### Adjustment of the density of TaN (P-62m) by pressure

The question addressed here is what pressure gives TaN (P-62m) a density of 14.14 g/cm³, within 0.02 g/cm³. It is answered by a sequence of SevenNet-l3i5 calculations in SevenNet. Calculations are available only at the following settings: 0, 3, 6 and 9 GPa.

The first run, at 9 GPa, gives 14.44 g/cm³. So far the result is too high. It is known that pressure raises the density. The search therefore moves to 3 GPa, which yields 14.14 g/cm³. The deviation from the target is within the tolerance, and the search stops here.